### Finding the biaxial strain in the (001) plane at which SrSe (rock salt) reaches a set static permittivity

The task is to find the biaxial strain in the (001) plane at which SrSe (rock salt) has a static permittivity of 12.37, to within 0.08. I use PBEsol in VASP 6.6.1 for the runs. Only the following settings can be used for a run: 0, +1, +2 and +3 %.

At +1 %, the first calculation yields 11.84. The value is below the target. With a single run I cannot tell which direction raises it, so I try +3 % next and get 13.12.

The straight line through the last two results crosses the target at about +1.8 %. At the nearest setting, +2 %, I get 12.38. The value is within the tolerance, which completes the search in three runs.